The question is which of 12 crystals that contain aluminium reaches a mean nearest-neighbour distance of 2.657 Å, to within 0.010 Å. Each candidate is calculated in turn using LDA in SIESTA 5.4.2. Each candidate's mean atomic mass is known in advance and is given in the following table.

| candidate | structure | mean atomic mass (u) |
|---|---|---|
| Al2CuAg | P2/m | 56.3 |
| Al3NiCuRh | Cmcm | 51.0 |
| ZnAlGaSe4 | I-4 | 68.3 |
| Al3PtRhIr | P4mm | 95.2 |
| AlGaTeSe2 | R3m | 76.4 |
| Al3Ga2InP6 | Pm | 43.4 |
| TiAlCoCu | Pmm2 | 49.3 |
| TaAlCoCu | Pmm2 | 82.6 |
| Al8Cu2PtRu | C222 | 53.3 |
| TaAlPt2 | P4/mmm | 149.5 |
| AlInAs2 | P-4m2 | 72.9 |
| AlCuAu2 | I-4m2 | 121.1 |

The next candidate was chosen using a trend from earlier results for crystals that contain aluminium: a higher mean atomic mass mostly goes with a larger mean nearest-neighbour distance.

The first candidate is Al8Cu2PtRu, and its mean nearest-neighbour distance comes out as 2.522 Å.

Because this is too low, we move to a higher mean atomic mass and calculate Al3PtRhIr, whose mean atomic mass is 95.2 u. This gives 2.581 Å.

A straight line through the last two results suggests a mean atomic mass near 149.2 u. Of those remaining, TaAlPt2 (149.5 u) is closest, and it gives 2.660 Å.

This crystal meets the target within the tolerance, which ended the search after three runs.